Among 10 crystals that contain calcium, one with a formation energy of −2.62 eV/atom, within 0.04 eV/atom, is sought. The formation energy is calculated for one candidate at a time at the PBE+U level with VASP. The candidates are listed below together with their known mean atomic masses.

```
candidate              mean atomic mass (u)
CaMn3Ge4O12 (Im-3)                    34.37
Ca2NiWO6 (P2_1/c)                     41.87
CaCrRhO4 (P2_12_12_1)                 37.00
CaMnP2O7 (P-1)                        24.45
SrCa3Cr4O12 (Pm)                      30.39
CaTi2Cr2O9 (Pmmn)                     27.41
CaGdNi8B2 (P6/mmm)                    57.37
Ca2NiIrO6 (P2_1/c)                    42.71
CaFe2F8 (I422)                        27.61
CaGd2Se4 (Pnma)                       95.78
```

Candidates are selected on the basis that, for crystals that contain calcium, earlier results mostly link a higher mean atomic mass with a higher formation energy.

CaCrRhO4 is calculated first and gives −1.96 eV/atom. As the result is too high, CaMnP2O7 is calculated next, its mean atomic mass of 24.45 u being lower. It yields −2.92 eV/atom. The target is estimated at a mean atomic mass of about 28.37 u by a straight line through the last two points, and CaFe2F8, with 27.61 u, is the closest remaining choice. It gives −2.92 eV/atom. Since this result is too low, a crystal with a higher mean atomic mass is selected next: CaMn3Ge4O12, with 34.37 u, which gives −2.16 eV/atom. Linear estimation based on the last two results indicates a mean atomic mass of roughly 30.28 u. The candidate nearest to this, SrCa3Cr4O12 at 30.39 u, results in −2.61 eV/atom. This result is within the tolerance, so this crystal was identified as the one sought.